# Tuning the density of NiPd3Pt2Ge3 (Pm) through the share of Ge replaced by Si

Our task concerns NiPd3Pt2Ge3 (Pm). We look for the share of Ge replaced by Si at which its density is 12.646 g/cm³, within 0.050 g/cm³. The calculations use PBEsol and run in VASP. Only the following settings can be chosen for a run: 0, 33.3, 66.7 and 100 %.

Our starting point is 66.7 %. There the calculation gives 11.962 g/cm³. This value is too low. One run does not tell us which way to go. So we make a second run at 33.3 %, which gives 12.273 g/cm³. We are getting closer. To reach the target, we go further, to 0 %. This yields 12.629 g/cm³. We are done. The run at 0 % gives 12.629 g/cm³, close enough to 12.646 g/cm³. In total we needed three runs.